Identification of a crystal with the required mean nearest-neighbour distance among crystals of space group R-3m that contain platinum

Among 10 crystals of space group R-3m that contain platinum, one with a mean nearest-neighbour distance of 2.496 Å within 0.020 Å is searched for. Each candidate is calculated in turn with SevenNet-0 using SevenNet 0.13.0.

The candidates are listed with their known mean atomic mass.

| candidate | mean atomic mass (u) |
|---|---|
| Ni4PtSi10 | 47 |
| Ca2Pt3O8 | 61 |
| MnPtO2 | 71 |
| CoPtRu2Si8 | 57 |
| Ba2Pt3O8 | 76 |
| CdPtF6 | 53 |
| Sr2Pt3O8 | 68 |
| Fe2Co3Pt3 | 109 |
| AuPt | 196 |
| Al4AgPtRu2 | 77 |

Earlier results for crystals of space group R-3m that contain platinum show that those with a higher mean atomic mass mostly have a larger mean nearest-neighbour distance. This is used to guide the choice of candidates. For Ba2Pt3O8, the first candidate, the mean nearest-neighbour distance comes out as 2.138 Å. Too low. A higher mean atomic mass is chosen next, that of Fe2Co3Pt3 (109 u), which yields 2.495 Å. With two runs made in total, this crystal is identified as the one sought.